I looked for the biaxial strain in the (100) plane at which Zr2HfCo6Si6 (C2/m) has a volume per atom of 13.903 Å³, allowing 0.020 Å³ either way, and used SevenNet-l3i5 in SevenNet for every run. The settings are limited to 0, +1, +2 and +3 %, so any run has to use one of them.

I started at 0 %, which gave 13.512 Å³. At this point the result was too low. It is known that stretching a crystal usually gives it more volume, and that told me which side to search on. The next setting was +2 %, with a result of 13.774 Å³. A linear estimate from the last two runs points to about +3.0 %. I used +3 %, the closest available setting, and it gave 13.906 Å³. Since this lies within the tolerance, no further runs were needed. The search took three runs in total.